We seek the share of Pb replaced by Hf at which the lattice parameter a of PbO2 (rutile) comes to 4.8159 Å, within 0.0090 Å. Each run is a calculation with HSE06 in VASP. Calculations can be run only at the settings 0, 25, 50, 75 and 100 %.

We begin at 50 %. The result is 4.8716 Å. With the value above the target, a probe at 0 % follows. It returns 4.9840 Å. The last two runs define a straight line. It meets the target at roughly 75 %, so the next run is at 75 %. The value is 4.8514 Å. By a linear estimate, the target lies at about 95 %. The closest setting we can use is 100 %, which gives 4.8133 Å. This lies within the tolerance. The search ends here.